Target: a formation energy of -2.68 eV/atom, within 0.10 eV/atom, from a pool of 10 crystals of three elements. Each run covers one candidate, using PBE+U in VASP 6.6.1.

Each candidate's mean atomic mass is known beforehand and given below.

```
candidate  structure  mean atomic mass (u)
V4B6O15           R3                 20.34
V3Mn3O8         R-3m                 31.83
Gd2Ir3Pb5     Cmc2_1                192.72
EuCdPd          Pnma                123.60
Mn3Ge2O8      P2_1/c                 33.70
YMnF6       P4_2/mcm                 32.23
Al2CoO4       spinel                 25.27
Gd2Tb3Pt3   P6_3/mcm                172.07
FeGeO3          C2/c                 35.29
La3VO6        Cmc2_1                 56.37
```

Earlier results for crystals of three elements show that those with a higher mean atomic mass mostly have a higher formation energy. This guides the choice of candidates.

First up is V3Mn3O8: -2.32 eV/atom. With the result too high, we turn to V4B6O15, which has a lower mean atomic mass (20.34 u). Result: -2.71 eV/atom. With this result, the crystal that was looked for is found after two runs.